### Ta2VMoC4 (C2/m): solving for the biaxial strain in the (001) plane at a wanted density

For Ta2VMoC4 (C2/m), I searched for the biaxial strain in the (001) plane that gives a density of 11.43 g/cm³ within 0.02 g/cm³, using PBEsol in GPAW. Only -1, 0, +1 and +2 % can be run, and nothing in between.

At 0 % the result is 11.26 g/cm³. The value so far is too low. Since stretching a crystal usually lowers its density, the next setting to try is -1 %, which gives 11.42 g/cm³. This meets the target within the tolerance. Total: two runs.